Determination of the biaxial strain in the (0001) plane yielding a specified minimum direct gap for MgGeN2 (P3m1)

Calculations with r2SCAN in VASP were used to find the biaxial strain in the (0001) plane at which MgGeN2 (P3m1) attains a minimum direct gap of 0.736 eV, within 0.030 eV. Runs are restricted to the settings -3, -1.5, 0, +1.5 and +3 %.

The search was begun at 0 %, where 0.575 eV was obtained. As the value was too low and the direction of change was not yet known, a second run was made at +3 %. It gave 0.227 eV. A straight line through the last two runs reaches the target at about -1.4 %. The nearest available setting, -1.5 %, gave 0.741 eV. The target is thus reached at -1.5 %, with 0.741 eV.